Matching a desired Debye temperature within crystals of four elements

Among 10 crystals of four elements, the one with a Debye temperature of 342.0 K, within 10.0 K, was sought. The Debye temperature was calculated for one candidate at a time with PET-OMAD-S+D3(BJ) in UPET. The candidates are listed below together with their known mean atomic mass.

| candidate | mean atomic mass (u) |
|---|---|
| AlGaPN (P3m1) | 35 |
| AlGa3BiAs3 (Amm2) | 84 |
| ScSbTe2Se (P2_1/m) | 100 |
| Al3SbAsP (Imm2) | 51 |
| In4GeBi2Te (I-42m) | 135 |
| Mg2Cd2Te3Se (Fmm2) | 92 |
| Mg2AlAgS4 (I-42m) | 39 |
| ScGa2In3P6 (Cm) | 60 |
| Li2BiPO6 (R3) | 35 |
| YAl4GaN6 (Cm) | 29 |

In the search, use was made of the tendency, seen in earlier results for crystals of four elements, of a higher mean atomic mass to go mostly with a lower Debye temperature. First, ScSbTe2Se was calculated, yielding a Debye temperature of 217.8 K. A crystal with a lower mean atomic mass was needed after this low value, and AlGa3BiAs3, at 84 u, was calculated, giving 257.2 K. According to a linear estimate, a mean atomic mass of about 50 u is required. The nearest candidate left is Al3SbAsP, at 51 u, which gave 348.3 K. The result matches the target of 342.0 K, and the search among the crystals was ended.